### A step-by-step search among crystals that contain phosphorus for a target mean nearest-neighbour distance

Our task is to find a crystal. It should have a mean nearest-neighbour distance of 2.5034 Å, within 0.0300 Å. The candidates are 9 crystals that contain phosphorus, and we calculate them one by one with PBE in CP2K 2026.2.

Before starting, look at the mean atomic mass. The table gives it for all candidates.

```
candidate            mean atomic mass (u)
Al4AsP2N (R3m)                         32
Al2Ga3As3P2 (Imm2)                     55
LaFePO (P4/nmm)                        60
TaV2MoP4 (P-6m2)                       63
GaBPN (P3m1)                           31
Ga2Tl2SbAsP2 (Pmm2)                   101
WP2 (P6_3/mmc)                         82
B2PN (P3m1)                            17
Al2Ga3Sb4P (Imm2)                      78
```

For crystals that contain phosphorus, a higher mean atomic mass mostly goes with a larger mean nearest-neighbour distance. Earlier results show this. It helps us pick the next candidate.

The search starts at Al4AsP2N. There the mean nearest-neighbour distance is 2.2230 Å. The result is below what we want. We turn to Al2Ga3As3P2, which has a higher mean atomic mass of 55 u. Its calculation gives 2.4196 Å. A linear estimate from the last two results places the target near a mean atomic mass of 65 u. The closest remaining candidate is TaV2MoP4, at 63 u, giving 2.4286 Å. This result is too low. So we pick a crystal with a higher mean atomic mass. We choose Al2Ga3Sb4P, whose mean atomic mass is 78 u. It gives 2.6195 Å. This search ends without finding the wanted crystal. The results so far narrow the mean atomic mass down to a range. The search rule narrows it in the same way. That range runs from 63 u to 78 u. No untried candidate has a mean atomic mass inside it. The closest we came was TaV2MoP4, at 2.4286 Å.